This part of the data set asks at which biaxial strain in the (0001) plane the volume per atom of HfTiSiC (R3m) reaches 14.72 Å³, within 0.03 Å³. The answer comes from calculations with PBE in GPAW 26.7.0. Within this data set, results can only be looked up at 0, +1.5, +3 and +4.5 %.

A first run is made at 0 %. It gives 14.48 Å³.

So far the value is too low. It is known that stretching a crystal usually gives it more volume. This points to +1.5 % as the next setting, and the run there gives 14.70 Å³.

This is within the tolerance, and the search ends after two runs.